## Maximum gap near the Fermi level across tin-doped crystals

Goal: find, among 9 tin-doped crystals, a crystal whose maximum gap near the Fermi level is 1.31 eV within 0.06 eV. Calculations use PBE in the unnamed code, one candidate at a time. From earlier runs, the distance to the site's neighbours of each candidate is as follows.

| candidate | crystal structure | defect | mean distance to neighbours (Å) |
|---|---|---|---|
| Li4Zn4AsP3 | P-43m | Sn-doped, cell of 48 atoms | 2.630 |
| Si5GeC4 | I-4 | Sn-doped, cell of 40 atoms | 2.182 |
| AlInP2 | R3m | Sn-doped, cell of 52 atoms | 2.554 |
| AlGa3O6 | R3 | Sn-doped, cell of 40 atoms | 2.153 |
| AlGa3P4 | Amm2 | Sn-doped, cell of 32 atoms | 2.570 |
| Al2GaP3 | Cm | Sn-doped, cell of 24 atoms | 2.575 |
| YAlGaN3 | Cm | Sn-doped, cell of 36 atoms | 2.082 |
| Sc3InN4 | C2/m | Sn-doped, cell of 48 atoms | 2.256 |
| Ga4As3P | R3m | Sn-doped, −0.5% biaxial strain in the (0001) plane, cell of 32 atoms | 2.601 |

Earlier results for tin-doped crystals show that those with a larger distance to the site's neighbours mostly have a smaller maximum gap near the Fermi level. This guides the choice among the candidates.

First candidate: Sn-doped AlGa3O6, with a maximum gap near the Fermi level of 2.54 eV. With the value too high, Sn-doped AlInP2 comes next for its larger distance to the site's neighbours of 2.554 Å, and it gives 1.29 eV. Found it. This crystal meets the tolerance after two runs.